# Adjusting the biaxial strain in the (100) plane to obtain a target strain normal to the plane for RhIrO4 (Cmmm)

The question addressed here was at which biaxial strain in the (100) plane the strain normal to the plane of RhIrO4 (Cmmm) would equal -0.922 % to within 0.100 %. It was answered with PBE calculations in VASP 6.6.1. The grid of settings comprised -2, -1, +1 and +2 % only.

At -2 %, the initial calculation yielded 1.023 %. The value obtained so far was too high. Since a crystal that is stretched in a plane usually gets thinner across it, the next run used -1 %, which gave 0.496 %.

A linear estimate from the last two runs placed the target near +1.7 %, so the next run was made at +2 %, the closest available setting. It gave -0.912 %. The run at +2 % gave -0.912 %, which met the target of -0.922 %.